Goal: a mean nearest-neighbour distance of 1.8171 Å for HfSn3O8 (Pmmm), within 0.0100 Å, by varying the share of Sn replaced by Si. All runs use MACE-MPA-0 in MACE. Runs are possible only at 0, 33.3, 66.7 and 100 %.

Run 1 at 33.3 %: 1.9759 Å. The result lies above the target, and a single run gives no direction. The run at 0 % gives 2.0896 Å. The last two runs give a linear estimate of about 80 %, so the next run is at 66.7 %, the nearest available setting. It gives 1.8532 Å. The direction was right but the step too short. Going further, to 100 %, gives 1.8130 Å. That is close enough to 1.8171 Å, and no further runs are made.